To find the biaxial strain in the (001) plane for which the mean nearest-neighbour distance of Zn3P2 (P4_2/nmc) equals 2.3366 Å within 0.0008 Å, we run a series of PBEsol calculations in VASP. Runs can be carried out at -3, -2, -1 and 0 % but not in between or beyond these settings.

The search begins at 0 %, with a result of 2.3403 Å.

So far the value is too high. Since stretching a crystal usually moves its atoms apart, the next run moves to the side that this points to, with -2 %, and gives 2.3318 Å.

A linear estimate through the two most recent results points to about -0.9 %. At -1 %, the nearest setting available, we get 2.3371 Å.

At -1 % the result of 2.3371 Å is close enough to 2.3366 Å, so we stop here after three runs.